**Adjusting biaxial strain in the (100) plane to reach a target minimum direct gap in Na2CO3 (C2/m)**

For Na2CO3 (C2/m), we look for the biaxial strain in the (100) plane that gives a minimum direct gap of 3.858 eV within 0.010 eV. The minimum direct gap is calculated with PBE, using VASP. For this question, the set of allowed settings is fixed: 0, +1.2, +2.4 and +3.6 %.

At 0 %, the first run gives 3.895 eV. The result of the first run, made at the edge of the range of settings, was above the target. This leaves settings on one side only. Of these, +2.4 % is run next, with the result 3.755 eV.

Since the target falls between the values at 0 % and +2.4 %, we try +1.2 %, between these two settings. The result is 3.828 eV. The search ends without a match. The target of 3.858 eV lies between the results for the neighbouring settings 0 % and +1.2 %, but neither result is within the tolerance. The closer of the two is +1.2 %, with 3.828 eV. A straight line between the two results reaches the target at about +0.7 %.